The aim is the pressure at which Sc (hcp) has a minimum optical phonon frequency of 143.96 cm⁻¹ (tolerance 0.40 cm⁻¹). Runs were done with PBEsol in VASP 6.6.1. Only 0, 1.5, 3 and 6 GPa can be run, and nothing in between.

I began at 0 GPa and got 135.68 cm⁻¹. Result of the first run is too low, and it was taken at the outermost setting. The search therefore continues on the only side left, with 3 GPa, giving 140.37 cm⁻¹. A straight line through the last two runs hits the target at about 5.3 GPa. The nearest available setting is 6 GPa, which gives 143.93 cm⁻¹. This is on target: 143.93 cm⁻¹ at 6 GPa. Total: three runs.